# Finding the share of Sb replaced by Bi that gives Li3Sb (Fm-3m) the right lattice parameter a

The aim here is to find the share of Sb replaced by Bi at which the lattice parameter a of Li3Sb (Fm-3m) reaches 6.725 Å, within 0.008 Å. Calculations with MACE-MPA-0 in MACE provide the answer. Runs are available at 0, 25, 50, 75 and 100 % and at no other settings.

The first run, at 25 %, gives 6.599 Å. Too low, then. With just one result there is no telling which way to turn, so the search tries 0 % next and obtains 6.559 Å. The last step went the wrong way, so the next run is made on the other side, at 50 %. It gives 6.638 Å.

The direction was right and the distance too short. Going on to 75 % gives 6.679 Å. That moved in the right direction without quite getting there, and a run further on at 100 % gives 6.723 Å. With that, the target of 6.725 Å is met within the tolerance, and five runs turned out to be enough.